Screening of crystals that contain oxygen by Young's modulus

Using PBEsol in VASP, the Young's modulus of 14 crystals that contain oxygen is calculated one candidate at a time until one lies within 10 GPa of 245 GPa.

The following table gives each candidate with its formation energy, taken from earlier calculations.

| candidate | structure | formation energy (eV/atom) |
|---|---|---|
| Al4SiO8 | C2/m | -3.037 |
| PbBiO3 | cubic perovskite | -0.968 |
| MgZnGeO4 | Imma | -1.997 |
| GeTeO4 | Cmmm | -1.236 |
| Sr2PtSeO6 | C2/m | -1.650 |
| LiClO3 | Pnma | -0.785 |
| MoTeO6 | P4mm | -1.410 |
| Al2O3 | R3m | -3.041 |
| TiSnO4 | Cmmm | -2.441 |
| CsLiTa2O6 | Fm-3m | -2.549 |
| LiPbBO4 | I-4 | -1.753 |
| KNa2AgO2 | I4mm | -1.022 |
| Ti2SnPbO6 | Fm-3m | -2.359 |
| KCoO2 | R-3m | -1.259 |

Since earlier results for crystals that contain oxygen mostly pair a higher formation energy with a lower Young's modulus, the candidates are chosen accordingly. For the first candidate, LiPbBO4, the Young's modulus comes out as 88 GPa. Below the target, the search moves to a lower formation energy and takes Al4SiO8 (-3.037 eV/atom). This gives 277 GPa. The result exceeds the target. The next candidate therefore has a higher formation energy: TiSnO4 (-2.441 eV/atom), which gives 257 GPa. A straight line through the last two results puts the target at a formation energy of about -2.083 eV/atom. Of the remaining candidates, MgZnGeO4 comes nearest (-1.997 eV/atom) and gives 218 GPa. Joining the last two results by a straight line gives about -2.304 eV/atom as the formation energy for the target. Ti2SnPbO6, with -2.359 eV/atom, is nearest among those left and gives 246 GPa. With a result inside the tolerance, this is the crystal sought, found after five runs.